Task: find the biaxial strain in the (11-20) plane at which the density of KSrCO3F (P-6m2) reaches 2.800 g/cm³, within 0.006 g/cm³. We answer this with PBE calculations in VASP. You can run the calculation at 0, +1, +2 and +3 %, but at no other setting.

The search starts at +1 %, with a result of 2.878 g/cm³. The value so far is too high. Since stretching a crystal usually lowers its density, we move to +2 %. It gives 2.839 g/cm³. From the last two runs, a straight line points to about +3.0 %. We use +3 %, the nearest available setting. The result is 2.800 g/cm³. We are close enough to 2.800 g/cm³ now, so we stop. In total we made three runs.